To find which of 15 crystals that contain aluminium reaches a minimum direct gap of 1.0 eV, to within 0.1 eV, the candidates go through LDA calculations in VASP one at a time.

The following table lists the mean nearest-neighbour distance of the candidates, known from earlier calculations.

\begin{tabular}{lrr}
\hline
candidate & structure & mean nearest-neighbour distance (Å) \\
\hline
Al2Ga4Sb3P3 & P-4m2 & 2.444 \\
AlAgH2CO5 & Imma & 1.338 \\
CaHfAl2O6 & R32 & 1.912 \\
Al3InSb4 & Pmm2 & 2.668 \\
AlCdS2Cl & P2/m & 2.417 \\
Al2Ga3P5 & Cm & 2.341 \\
Al2GaAs3 & Imm2 & 2.437 \\
AlO & Immm & 1.882 \\
YScAlN3 & Imm2 & 2.138 \\
LaAl2BiO6 & R32 & 1.993 \\
ScAl2BN4 & P3m1 & 1.779 \\
SrZrAl2O6 & R32 & 1.941 \\
AlIn3O6 & R-3 & 2.017 \\
Zn2AlInO5 & P6\_3/mmc & 1.930 \\
Al2GaInO6 & P-3m1 & 1.900 \\
\hline
\end{tabular}

Among crystals that contain aluminium, a larger mean nearest-neighbour distance has mostly gone with a smaller minimum direct gap in earlier results, and the search uses this to pick candidates.

For Al2Ga3P5, the first candidate, the result is 1.9 eV. Since the result is too high, the search turns to Al3InSb4, whose mean nearest-neighbour distance is larger at 2.668 Å. Its result is 1.0 eV. That matches the target of 1.0 eV within the tolerance, so the search ends with this crystal.